The question here is which biaxial strain in its plane gives Hf2TiSe3S3 (single layer) a film height of 2.956 Å, within 0.005 Å. It is answered by a series of PET-OMat-S+D3(BJ) calculations in UPET. Calculations are available only at the settings 0, +1, +2 and +3 %.

The search begins at 0 %, where the result is 3.025 Å. First run: extreme setting, value too high. Only the settings on one side remain, so +2 % comes next. Result: 2.959 Å. Since this value is within the tolerance of the target value, no further runs are needed.